The candidates are 13 tungsten vacancies. The goal is a defect formation energy of 6.60 eV, within 0.60 eV. We calculate the defect formation energy of one candidate after another, with PBEsol in GPAW 26.7.0.

The table below gives the outward shift of the neighbours for each candidate. The values come from earlier calculations.

\begin{tabular}{lrrr}
\hline
candidate & crystal structure & defect & mean outward shift of neighbours (Å) \\
\hline
W2B & I4/mcm & W vacancy, cell of 23 atoms & -0.044 \\
WSeS & – & W vacancy, sheet, cell of 35 atoms & 0.005 \\
RbW2O6 & Fm-3m & W vacancy, cell of 35 atoms & 0.140 \\
WSiC2 & P3m1 & W vacancy (site 1 of 2), −0.5\% biaxial strain in the (0001) plane, cell of 31 atoms & -0.018 \\
ZnWO4 & P2/c & W vacancy, cell of 23 atoms & 0.188 \\
WO3 & ReO3 type & W vacancy, cell of 31 atoms & 0.026 \\
WS3 & Imma & W vacancy, cell of 31 atoms & 0.089 \\
TiWSi4 & F222 & W vacancy, cell of 35 atoms & -0.068 \\
W3SeS5 & – & W vacancy (next to 4 S and 2 Se), sheet, cell of 26 atoms & -0.025 \\
WMo2S6 & – & W vacancy, sheet, cell of 35 atoms & 0.037 \\
WB & Cmcm & W vacancy, cell of 27 atoms & -0.065 \\
WSe2 & – & W vacancy, sheet, cell of 35 atoms & -0.022 \\
Nb2W3 & I4/mmm & W vacancy (next to 4 Nb and 4 W), cell of 24 atoms & -0.052 \\
\hline
\end{tabular}

Earlier results for tungsten vacancies show that a larger outward shift of the neighbours mostly goes with a higher defect formation energy. We use this to choose. We begin with the W vacancy in TiWSi4 and get 2.65 eV. That is too low. So a crystal with a larger outward shift of the neighbours is next: the W vacancy in WSe2, with -0.022 Å. It gives 5.73 eV. From the last two results, a straight line points to an outward shift of the neighbours near -0.009 Å. The W vacancy in WSiC2 is nearest among the rest, at -0.018 Å. It gives 3.57 eV. The result for the W vacancy in WSiC2 moved away from the target. This goes against the rule of thumb. So the outward shift of the neighbours is not all that counts. The search goes on. Being below the target, this calls for a larger outward shift of the neighbours. The next candidate is therefore the W vacancy in WO3, whose outward shift of the neighbours of 0.026 Å leads to 18.67 eV. Linear estimate for the outward shift of the neighbours: about -0.009 Å. Nearest remaining candidate: the W vacancy in WSeS, with 0.005 Å. Result: 6.21 eV. This crystal fits. The search stops here.